Finding the biaxial strain in the (001) plane that gives SrCaHfAlO6 (F-43m) a target volume per atom

Which biaxial strain in the (001) plane brings the volume per atom of SrCaHfAlO6 (F-43m) to 12.111 Å³ within 0.030 Å³? PBE runs in VASP decide it. Only -4.5, -3, -1.5 and 0 % are available as settings.

Start at -4.5 %, giving 11.691 Å³. The result so far is too low, and stretching a crystal usually gives it more volume. -3 % is therefore next and gives 11.893 Å³. A straight line through the last two runs reaches the target near -1.4 %. The nearest available setting is -1.5 %, which gives 12.119 Å³. That meets the target of 12.111 Å³ within tolerance after three runs. Search complete.